### The transverse speed of sound of crystals that contain nickel: picking a crystal that meets a target

The task: among 10 crystals that contain nickel, find one with a transverse speed of sound of 1.81 km/s, give or take 0.03 km/s. Each candidate is calculated separately with EAM, using LAMMPS 22 Jul 2025. For each candidate, the volume per atom is known from earlier calculations and is shown in the table.

| candidate | volume per atom (Å³) |
|---|---|
| Co3Ni2Pt (I4_1/amd) | 11.4 |
| Ta8Co3Ni (P422) | 15.7 |
| Fe2CoNi4Pt (Pmm2) | 11.4 |
| Ni3Pd (P4/mmm) | 12.0 |
| Co5Ni4Ag (P3m1) | 11.7 |
| Co3Ni7PdPt (Pmmm) | 11.6 |
| NiAgPt2 (R-3m) | 14.1 |
| NiAg9 (P-6m2) | 16.7 |
| Fe2Ni5Pd4Pt (Pm) | 12.7 |
| FeNi2 (CdI2 type) | 11.1 |

Among crystals that contain nickel, a larger volume per atom has mostly gone with a lower transverse speed of sound in earlier results, which tells us where to look.

As a first try we take NiAg9. The calculated transverse speed of sound is 1.77 km/s.

This is too low, so a crystal with a smaller volume per atom is chosen next: NiAgPt2, with a volume per atom of 14.1 Å³. It gives 1.82 km/s.

This crystal fits the target, and the search is done.